The biaxial strain in the (001) plane is sought at which Al4AsP3 (I-42m) has a mean nearest-neighbour distance of 2.376 Å (tolerance 0.001 Å). Runs are done with rSCAN in GPAW. Runs can only be made at the following settings: -1, -0.5, 0, +0.5 and +1 %.

Starting at 0 %, the result is 2.380 Å. Status: the value is too high. It is known that stretching a crystal usually moves its atoms apart. Setting -1 % lies on the side this indicates, and its result is 2.372 Å.

Fitting a straight line to the last two results puts the target near -0.50 %. A run at -0.5 %, the nearest available setting, yields 2.376 Å. This agrees with the target within tolerance, which ends the search.